Which biaxial strain in the plane normal to [111] brings the pressure of KZnF3 (cubic perovskite) to 1.3 GPa, within 0.1 GPa? Calculations with PBEsol, carried out in the unnamed code, settle this. Runs are possible at -2.5, -2, -1.5, -1 and −0.5 % and at no other setting.

The first run, at −0.5 %, gives 0.4 GPa. At this stage the value is too low. Because stretching a crystal lowers the pressure in it, the search moves to −1.5 %. The result is 1.3 GPa. The tolerance is satisfied. The search therefore ends.